### Screening crystals that contain zirconium for a target formation energy

Among 15 crystals that contain zirconium, one with a formation energy of −2.818 eV/atom within 0.100 eV/atom is sought. SevenNet-l3i5 calculations in SevenNet, one candidate at a time. The candidates with their known mean atomic mass:

| candidate | mean atomic mass (u) |
|---|---|
| ZrNbPb2O6 (Pmm2) | 69.5 |
| ZrWN (P4/nmm) | 96.4 |
| ZrTeO4 (Cmmm) | 47.1 |
| SrCaZr2O6 (Imm2) | 40.6 |
| Zr3Al3C5 (P6_3/mmc) | 37.7 |
| PbZrO3 (P4mm) | 69.3 |
| ZrCr3N4 (R-3m) | 37.9 |
| ZrW3C4 (R-3m) | 86.3 |
| ZrTi2SnO8 (I-4) | 36.1 |
| Zr2TiZn (R-3m) | 73.9 |
| ZrHf3Si8 (Amm2) | 70.9 |
| Zr2TiO6 (I4/mmm) | 36.3 |
| ZrMoTe8 (P422) | 120.8 |
| ZrSi3O8 (P3m1) | 25.3 |
| ZrTi3O8 (P-4m2) | 30.2 |

Earlier results for crystals that contain zirconium show that a higher mean atomic mass mostly goes with a higher formation energy. This guides the choice of candidates.

For Zr2TiZn, the first candidate, formation energy is −0.084 eV/atom.

Above the target, so a lower mean atomic mass is tried next. ZrSi3O8, at 25.3 u, gives −2.821 eV/atom.

Close enough to −2.818 eV/atom, so this is the crystal sought.